The aim is to identify which of 13 films with (11-20) faces has an ionisation energy of 6.525 eV, within 0.070 eV. The ionisation energy is calculated for one candidate at a time, using RPBE+D3 in GPAW. The geometries were taken from an earlier relaxation carried out with PBEsol.

For all candidates, the band gap has already been calculated. The values are collected below.

```
candidate        crystal structure             film  band gap (eV)
KSr2AsI2(11-20)              P-6m2            9.0 Å           0.80
Sn(11-20)                      R-3  7.0 Å, H-capped           0.83
Ag2IBr(11-20)                  R3m            8.9 Å           1.87
AlAs(11-20)               wurtzite            8.0 Å           1.72
GaP(11-20)                wurtzite            5.7 Å           1.18
SrPbF4(11-20)                 R-3m            8.3 Å           4.86
Al2SbP(11-20)                 P3m1           12.3 Å           0.89
SrCaF4(11-20)                 R-3m            7.9 Å           5.46
GaInSbN(11-20)                P3m1            3.9 Å           1.57
CdZnS2(11-20)                  R3m            7.9 Å           2.14
GaAlAs2(11-20)                 R3m            8.0 Å           1.13
GaIn2Sb3(11-20)               P3m1            6.8 Å           0.17
GaInAsN(11-20)                P3m1            7.5 Å           0.66
```

The selection of candidates is guided by earlier results for films with (11-20) faces, in which a larger band gap mostly goes with a higher ionisation energy.

1. For KSr2AsI2(11-20), the first crystal considered, the calculation gives 3.046 eV.
2. As the result is too low, a candidate with a larger band gap is taken next. For SrCaF4(11-20) (5.46 eV), the calculation gives 6.495 eV.

This is the crystal that was sought, and the search concludes here.